We seek the biaxial strain in the (10-10) plane at which Al3As2P (P3m1) has a mean nearest-neighbour distance of 2.407 Å (tolerance 0.002 Å). The mean nearest-neighbour distance is calculated with GFN1-xTB, using tblite. We may carry out runs at -2, -1, 0, +1 and +2 % and at no intermediate or additional settings.

A first calculation at 0 % yields 2.394 Å. So far the result is too low, and stretching a crystal usually moves its atoms apart. This points to +1 %, where we obtain 2.401 Å.

A linear estimate from the last two runs puts the target near +1.9 %. We take the closest setting, +2 %, and obtain 2.408 Å. This falls within the tolerance, which ends the search.